Screening crystals of space group I4_1/amd by maximum zone-centre phonon frequency without LO shift

Calculations with PBE in VASP, made for one candidate at a time, are to find which of 11 crystals of space group I4_1/amd has a maximum zone-centre phonon frequency without LO shift of 641.9 cm⁻¹, within 20.0 cm⁻¹.

The table below lists the mean nearest-neighbour distance of each candidate, taken from calculations made earlier.

```
candidate	mean nearest-neighbour distance (Å)
NaLuO2	2.24
YPO4	1.68
VO2	1.92
CsReSe4	2.57
GeO2	1.89
SrCu2O2	1.98
NaScO2	2.14
Ge	2.70
ZrSnO4	1.99
CuRhO2	2.09
BaLi4N2	2.11
```

Previous results for crystals of space group I4_1/amd show mean nearest-neighbour distance and maximum zone-centre phonon frequency without LO shift mostly moving in opposite directions, those with a larger mean nearest-neighbour distance having a lower maximum zone-centre phonon frequency without LO shift. This guides the selection. The calculation for the first candidate, CuRhO2, yields 467.7 cm⁻¹. The result is too low. The next candidate therefore has a smaller mean nearest-neighbour distance: GeO2, at 1.89 Å, which gives 768.5 cm⁻¹. A linear estimate from the last two results places the target near a mean nearest-neighbour distance of 1.97 Å. The closest remaining candidate is SrCu2O2, at 1.98 Å, which yields 579.3 cm⁻¹. A straight line through the last two results suggests a mean nearest-neighbour distance near 1.95 Å. VO2, at 1.92 Å, is the nearest remaining candidate and yields 586.3 cm⁻¹. After four runs, the search closes without a crystal of the required kind. The rule applied throughout, together with the values obtained, points to a mean nearest-neighbour distance between 1.89 Å and 1.92 Å, yet no remaining candidate lies in that range. Of the computed crystals, VO2 comes nearest, with 586.3 cm⁻¹.